The question for this entry: at which pressure does the mean nearest-neighbour distance of AlGaIn2O6 (R3) reach 1.926 Å, within 0.001 Å? We answer it with r2SCAN calculations in the unnamed plane-wave code. Only 0, 2.5, 5, 7.5 and 10 GPa are available as settings for a run.

Starting point: 0 GPa, which gives 1.952 Å. The current result is too high. It helps to recall that pressure usually brings the atoms closer together. Following that, we moved to 5 GPa, with a result of 1.939 Å.

A straight line through the last two runs reaches the target at about 10.0 GPa. The nearest setting we can use is 10 GPa, and it gives 1.926 Å. That meets the target: at 10 GPa the result is 1.926 Å, after three runs in total.